We set out to find which share of N replaced by C gives Ta4Nb2N3 (Cm) a lattice parameter a of 5.2853 Å, within 0.0070 Å, by calculating with PBEsol in VASP 6.6.1. The calculations can only be run at a fixed set of settings, however: 0, 33.3, 66.7 and 100 %.

Starting at 100 %, we obtain 5.3811 Å.
The search began at an extreme setting, and the result came out too high. That leaves settings on one side only. Trying 66.7 % next gives 5.3402 Å.
On a straight line through the last two points, the target falls at about 22 %. The closest setting we can use is 33.3 %, and it yields 5.3030 Å.
Since the last step helped but did not reach the target, the following run is further along, at 0 %, with a result of 5.2703 Å.
The target of 5.2853 Å falls in the gap between two neighbouring settings, 0 % and 33.3 %, and neither result is within the tolerance. The search therefore stops with 0 % as the closest, at 5.2703 Å. Drawing a straight line between the two results suggests the target would be met at about 15 %.